## Tuning the volume per atom of C (graphite) through the uniaxial strain along y

This search looks for the uniaxial strain along y that gives C (graphite) a volume per atom of 8.58 Å³, within 0.01 Å³. Each run is a calculation with PBEsol in the unnamed plane-wave code. The calculations could be run only at -0.31, 0, +2.13 and +3.42 %.

We start at +3.42 %. The result is 8.88 Å³. The value stands too high at this point. Because stretching a crystal usually gives it more volume, the right move is clear. The search goes to +2.13 %. There it finds 8.77 Å³. A linear estimate from the last two runs puts the target near -0.10 %. We run at 0 %, the nearest setting. The result is 8.59 Å³. The value falls within the tolerance. With three runs, the search is complete.